Finding the biaxial strain in the (111) plane that gives AlCo (P2_13) the wanted volume per atom

To find the biaxial strain in the (111) plane that gives AlCo (P2_13) a volume per atom of 12.36 Å³ (within 0.05 Å³), I ran UPET 0.3.1 with PET-MAD-S 1.6 at several settings. The calculations can only be done at 0, +1.5, +3 and +4.5 %, so those are the values to pick from.

The first run, at 0 %, gave 11.78 Å³. So far the value is too low. Since stretching a crystal usually gives it more volume, the next setting should be +1.5 %. It gives 12.01 Å³. The step helped but fell short. So I went further, to +3 %. That gave 12.25 Å³. Right direction, not far enough. I moved on to +4.5 %, and got 12.49 Å³. I could not reach 12.36 Å³. The neighbouring settings +3 % and +4.5 % bracket it, but both results are outside the tolerance. +3 % is closest, with 12.25 Å³. A straight line between them crosses the target near +3.7 %.

Below is each run I described, in the same order.

```
strain (%)  volume per atom (Å³)
0                          11.78
1.5                        12.01
3                          12.25
4.5                        12.49
```